# Search among crystals that contain phosphorus by longitudinal speed of sound

This section searches 12 crystals that contain phosphorus for one with a longitudinal speed of sound of 7.6 km/s, within 0.2 km/s, calculating one candidate at a time with PET-OMAD-S in UPET.

The mean atomic mass, already known, is listed for each candidate below.

| candidate | structure | mean atomic mass (u) |
|---|---|---|
| K5PS4Cl2 | Amm2 | 35.5 |
| BaRh2P2 | I4/mmm | 81.0 |
| Cd2SiGeAs2P2 | C2 | 67.2 |
| Y3Sc2InP6 | P3m1 | 54.8 |
| Al6Sb3AsP2 | Pmm2 | 55.3 |
| In6PN5 | P31m | 65.8 |
| AlGa7As5P3 | Cm | 61.4 |
| Al4AsP3 | P-4m2 | 34.5 |
| LiYAuP2 | Pmmm | 71.0 |
| AlP | rock salt | 29.0 |
| Lu4Sb2AsP | P2/m | 131.2 |
| GaB2PN2 | P3m1 | 25.1 |

Guiding the choice is a trend seen in earlier results for crystals that contain phosphorus: a higher mean atomic mass mostly goes with a lower longitudinal speed of sound.

The first candidate is K5PS4Cl2, with a longitudinal speed of sound of 3.6 km/s. With the value below the target, GaB2PN2 is tried next for its lower mean atomic mass of 25.1 u. The result is 9.0 km/s. From a linear estimate through the last two results, the target lies near a mean atomic mass of 27.8 u. The closest remaining candidate is AlP, at 29.0 u, which gives 7.7 km/s. With this crystal found, the search is complete after three runs.